The question is which of 10 crystals that contain copper has a maximum zone-centre phonon frequency without LO shift of 210 cm⁻¹, within 9 cm⁻¹. The maximum zone-centre phonon frequency without LO shift is calculated for one candidate at a time with PBEsol in VASP. The candidates and their known mean atomic masses are:

| candidate | mean atomic mass (u) |
|---|---|
| LiAlCu2 (Heusler) | 40.3 |
| CuIr (CsCl type) | 127.9 |
| Cu5W (P6_322) | 83.6 |
| GaCu3 (Cu3Au type) | 65.1 |
| CoCuAuSn (P3m1) | 109.5 |
| AlCu2Ru (F-43m) | 63.8 |
| Sr2NiCuSb2 (P-6m2) | 90.2 |
| In2CuAg (P3m1) | 100.3 |
| ZnNiCu2 (P4/mmm) | 62.8 |
| Li2CuAs (P6_3/mmc) | 38.1 |

For crystals that contain copper, those whose mean atomic mass is higher have mostly had a maximum zone-centre phonon frequency without LO shift that is lower, according to earlier results. That guides which candidate comes next.

First candidate: Cu5W, with a maximum zone-centre phonon frequency without LO shift of 241 cm⁻¹. Too high, so I pick Sr2NiCuSb2, whose mean atomic mass is higher at 90.2 u. Its result is 215 cm⁻¹. The target is met by Sr2NiCuSb2, with 215 cm⁻¹, after two runs in all.